# Target band gap for ZrTiO4 (P2/c): search over thickness of a film with (001) faces

This search targets a band gap of 2.71 eV, within 0.02 eV, for ZrTiO4 (P2/c), varying the thickness of a film with (001) faces. All runs use r2SCAN in the unnamed code. Calculations are available only at the following settings: 5.1, 7.6, 10.2 and 12.7 Å.

Starting at 7.6 Å, the calculation returns 2.86 eV. Being too high, and with the direction not yet known from one run, the result calls for a second run at 12.7 Å. This gives 2.70 eV. This is within the tolerance, and the search was stopped after two runs.